## AlP (zinc blende): finding the strain along [111] under uniaxial stress that gives a wanted isotopically pure lattice thermal conductivity at 300 K

This entry tracks a search for the strain along [111] under uniaxial stress that brings the isotopically pure lattice thermal conductivity at 300 K of AlP (zinc blende) to 82.78 W/(m K), within 0.20 W/(m K), using PET-OMAD-S calculations in UPET. Calculations are available only at the following settings: -1, 0, +1 and +2 %.

A first calculation at 0 % yields 85.72 W/(m K).

The result lies above the target. To learn which way to move, a second run was made at +2 %, and it gives 82.67 W/(m K).

That meets the target within the tolerance, which ends the search after two runs.